A search for Fermi velocity among crystals that contain nickel

This search uses AM05 in Quantum ESPRESSO 7.5 to calculate the Fermi velocity of 8 crystals that contain nickel, one at a time, until one comes to 3.1 ×10⁵ m/s within 0.1 ×10⁵ m/s. Structure relaxation was done separately, with PBEsol, ahead of the calculations reported here. The table below gives the known mean atomic mass of each candidate.

```
candidate	mean atomic mass (u)
CoNiPt2 (R3m)	126.9
FeNi3 (Cu3Au type)	58.0
NiRhRu2 (Pmmm)	90.9
FeCo2Ni (P2/m)	58.1
FeNiB2 (Amm2)	34.0
NiPd (R-3m)	82.6
FeNiPt2 (P2/m)	126.2
FeNiPd2 (P2/m)	81.8
```

Earlier results for crystals that contain nickel show that those with a higher mean atomic mass mostly have a higher Fermi velocity, which helps guide the choice.

First up is CoNiPt2, which gives 3.6 ×10⁵ m/s. That is too high, so a crystal with a lower mean atomic mass is next: FeNiPd2, whose mean atomic mass is 81.8 u. It gives 3.0 ×10⁵ m/s. That is a match, which ends the search after two runs.